Target: a mean nearest-neighbour distance of 2.4425 Å, within 0.0300 Å. Candidates: 13 crystals that contain tin. Each is calculated in turn with r2SCAN+rVV10 in VASP. Known mean atomic mass of the candidates:

| candidate | structure | mean atomic mass (u) |
|---|---|---|
| SiGe2SnO8 | Immm | 35 |
| SnPb | rock salt | 163 |
| ZnSn3O4 | Amm2 | 61 |
| MoSnS4 | P2/m | 57 |
| PbSnS2 | P3m1 | 98 |
| TaReSn2S8 | Pmm2 | 72 |
| PtSn4Se10 | P-3m1 | 97 |
| HfSn3SeS7 | Pm | 70 |
| Sn6S | P-31c | 106 |
| MgSnSe2 | P4mm | 75 |
| Ni2CuSn | Heusler | 75 |
| TaMoSn2S8 | Pmm2 | 64 |
| Ge2Sn2Te3Se | Pm | 106 |

In earlier results for crystals that contain tin, mean atomic mass and mean nearest-neighbour distance mostly rise together. A candidate with a higher mean atomic mass is therefore expected to have a larger mean nearest-neighbour distance.

Starting with SnPb gives 3.1227 Å.

Since the value is too high, PbSnS2 is tried next for its lower mean atomic mass of 98 u. It gives 2.7419 Å.

The last two results, joined by a straight line, reach the target at a mean atomic mass of about 47 u. Of those left, MoSnS4 (57 u) is closest. It gives 2.4432 Å.

A match. Search finished after three runs.